Calculations in GPAW with PBEsol are used here. They should find the share of Ti replaced by Co at which Ti (fcc) reaches a mean nearest-neighbour distance of 2.46 Å, within 0.02 Å. We may pick from 0, 25, 50 and 100 %. No other setting can be run.

The first run, at 50 %, gives 2.55 Å.
Above target. To learn which way to move, a second run is made at 100 %. It gives 2.46 Å.
It meets the tolerance. In total the search took two runs.